Locating, among crystals that contain sulfur, a crystal of given band gap

The question here is which of 12 crystals that contain sulfur has a band gap of 2.8 eV, to within 0.1 eV. I calculated the band gap of the candidates one after another with PBE0@PBE, using GPAW. The structures used here had been relaxed with r2SCAN in advance. The candidates and their known mean atomic masses are shown in the table below.

| candidate | mean atomic mass (u) |
|---|---|
| Cs2AlGaS4 (C2) | 61.35 |
| AlAgSeS (Cc) | 61.47 |
| MgCd4HgSe3S3 (Cm) | 83.97 |
| Zn3CdTe2S2 (Cmm2) | 78.48 |
| Li4Cd2GeSnS8 (Pm) | 43.77 |
| YTlS2 (R-3m) | 89.35 |
| Ga2HgS4 (I-4) | 66.90 |
| Al2CdS4 (I-4) | 42.09 |
| AlInS3 (Cc) | 47.60 |
| GeSn3Se2S6 (P1) | 64.92 |
| Zn2CdHgS4 (Cm) | 71.50 |
| KAu3S2 (C2/m) | 115.69 |

Among crystals that contain sulfur, a higher mean atomic mass has in earlier calculations mostly gone together with a smaller band gap, and I relied on this to choose the next candidate. I started the search with Cs2AlGaS4, whose band gap came out as 5.1 eV. With the result too high, I selected KAu3S2, which has a higher mean atomic mass of 115.69 u. It yielded 2.7 eV. The crystal thus meets the criterion, and the search was complete after two runs.